Using r2SCAN in VASP, calculate the ionisation energy of 14 films with (111) faces one by one until one comes to 8.09 eV within 0.20 eV.

Table of band gaps for the candidates, taken from earlier calculations:

| candidate | crystal structure | film | band gap (eV) |
|---|---|---|---|
| Mg2Sn(111) | antifluorite | 15.7 Å | 0.45 |
| SrF2(111) | fluorite | 6.6 Å | 7.16 |
| Cs2PtI6(111) | Fm-3m | 6.5 Å | 1.24 |
| Ag2O(111) | Pn-3m | 5.6 Å | 0.84 |
| CeO2(111) | fluorite | 6.3 Å | 2.07 |
| Cs2SnBr6(111) | Fm-3m | 18.7 Å | 1.95 |
| Rb2TeCl6(111) | Fm-3m | 12.2 Å | 2.87 |
| K2Te(111) | antifluorite | 4.8 Å | 2.46 |
| Ba2Si(111) | antifluorite | 18.5 Å | 0.35 |
| Cs2TeCl6(111) | Fm-3m | 12.0 Å | 2.99 |
| BaCl2(111) | fluorite | 12.5 Å | 6.09 |
| Cs2SeBr6(111) | Fm-3m | 18.5 Å | 2.20 |
| Li2Se(111) | antifluorite | 17.4 Å | 3.64 |
| Cs2TeI6(111) | Fm-3m | 6.7 Å | 1.96 |

Past results for films with (111) faces: where the band gap is larger, the ionisation energy is mostly higher too. Choosing candidates on that basis.

1. The first crystal calculated is Cs2TeI6(111), giving 6.01 eV.
2. Since the last result is too low, tried Li2Se(111) (a larger band gap, 3.64 eV) and got 4.75 eV.
3. The result for Li2Se(111) runs counter to the rule and away from the target, which shows the band gap is not all that matters. The search goes on. Going to a larger band gap because the value is too low: SrF2(111), band gap 7.16 eV, result 8.06 eV.

This crystal meets the target of 8.09 eV. Search ended after three runs.